The aim is the biaxial strain in the (0001) plane giving ScInO3 (P6_3/mmc) a minimum direct gap of 2.44 eV, within 0.01 eV, found by PBEsol calculations in GPAW 26.7.0. Values exist only at -1, -0.5, 0, +0.5 and +1 %, with no intermediate settings.

The first run, at 0 %, gives 2.38 eV. To learn which way raises the value, which is too low, a second run at +0.5 % follows, with 2.31 eV. A straight line through the last two runs reaches the target at about -0.43 %, and the nearest available setting, -0.5 %, gives 2.44 eV. This is within the tolerance of the target, and the search ends.